Locating the pressure that yields a desired mean nearest-neighbour distance for MnFe2Co4Ni5 (Pmmm)

This section locates the pressure at which the calculated mean nearest-neighbour distance of MnFe2Co4Ni5 (Pmmm) equals 2.410 Å, within 0.002 Å. All runs use PBEsol in the unnamed code. Only the settings 0, 4, 8 and 12 GPa are admissible for the calculations.

The first run, at 0 GPa, gives 2.450 Å. 8 GPa is chosen next because the value is too high and pressure usually brings the atoms closer together. This run gives 2.423 Å. A linear estimate from the last two points places the target near 11.9 GPa. We run the closest setting, 12 GPa, and obtain 2.411 Å. This lies within the tolerance, and the search ends after three runs.

All runs described above are listed below in the order performed.

| pressure (GPa) | mean nearest-neighbour distance (Å) |
|---|---|
| 0 | 2.450 |
| 8 | 2.423 |
| 12 | 2.411 |